We searched 11 crystals of space group R-3m that contain boron for one with a linear thermal expansion coefficient at 300 K of 5.00 ×10⁻⁶/K, within 0.10 ×10⁻⁶/K, calculating the linear thermal expansion coefficient at 300 K of each candidate in turn with PBEsol in VASP. The formation energy of each candidate was already known from earlier calculations and is listed below.

```json
[
  {"candidate": "ZrNb2B6", "formation energy (eV/atom)": -0.89},
  {"candidate": "Lu2YB6", "formation energy (eV/atom)": -0.70},
  {"candidate": "Mg2HfB6", "formation energy (eV/atom)": -0.39},
  {"candidate": "Hf2VB6", "formation energy (eV/atom)": -0.93},
  {"candidate": "Lu2ZrB6", "formation energy (eV/atom)": -0.86},
  {"candidate": "ScTi2B6", "formation energy (eV/atom)": -1.04},
  {"candidate": "TiAl2B6", "formation energy (eV/atom)": -0.36},
  {"candidate": "TiNb2B6", "formation energy (eV/atom)": -0.92},
  {"candidate": "TaAl2B6", "formation energy (eV/atom)": -0.26},
  {"candidate": "ZrTa2B6", "formation energy (eV/atom)": -0.85},
  {"candidate": "ZrV2B6", "formation energy (eV/atom)": -0.79}
]
```

Previous results for crystals of space group R-3m that contain boron pointed to a larger linear thermal expansion coefficient at 300 K in those with a higher formation energy, and this served as the guide for the search.

We started with ZrNb2B6, which gave 5.23 ×10⁻⁶/K. With the result too high, we chose Hf2VB6, whose formation energy of -0.93 eV/atom was lower. Its calculation gave 5.23 ×10⁻⁶/K. The result was above the target, and we moved to a lower formation energy with ScTi2B6 (-1.04 eV/atom), which gave 4.97 ×10⁻⁶/K. That result matched 5.00 ×10⁻⁶/K within the tolerance, so the search stopped after three runs.